Search over biaxial strain in its plane for a target minimum direct gap in MoSe2 (single layer)

Calculations with LAK in VASP 6.6.1 were run to find the biaxial strain in its plane that brings the minimum direct gap of MoSe2 (single layer) to 1.40 eV, within 0.02 eV. Only the following settings are available for the runs: -2, -1, 0, +1 and +2 %.

With the first setting, −2 %, the value is 1.69 eV. A value that is too high, from a first run at an extreme setting, leaves settings on one side only. Next in line was 0 %, which gave 1.48 eV.

According to a straight line through the last two runs, about +0.8 % should meet the target. The run at +1 %, the closest setting, gives 1.39 eV. That is close enough to 1.40 eV, so the search stops after three runs.